**Finding the share of Si replaced by Sb at which PdPtSi2 (Pmn2_1) reaches a target lattice parameter b**

The question here is at which share of Si replaced by Sb the lattice parameter b of PdPtSi2 (Pmn2_1) reaches 5.67 Å, within 0.01 Å, and we answer it with PBE calculations in VASP 6.6.1. Now, runs can be done at 0, 6.25, 12.5 and 25 %, but not at any other setting.

We start at 0 %, which gives 5.62 Å. An extreme setting was tried first, and its value is too low. The search therefore moves to the remaining side, starting with 12.5 %, which yields 5.72 Å. From the last two runs, a straight line suggests about 6.2 %. So 6.25 % is next, being the nearest we have, and it comes out at 5.67 Å. That result is within the tolerance, and the search ends.